## Setting the volume per atom of SiGe2Pb (P3m1) by strain along [1-100] under uniaxial stress

At what strain along [1-100] under uniaxial stress does the volume per atom of SiGe2Pb (P3m1) reach 26.490 Å³, within 0.010 Å³? Calculations with MACE-MPA-0 in MACE answer this. The choice of setting is limited to -2.4, -1.6, -0.8 and 0 %.

We start at 0 % and get 26.561 Å³. Current value: too high. Because stretching a crystal usually gives it more volume, we move to -1.6 %. Result: 26.409 Å³. The linear estimate from the last two runs is about -0.75 %. We take -0.8 %, the nearest available, and obtain 26.484 Å³. This meets the target, 26.490 Å³, within the tolerance. The search took three runs.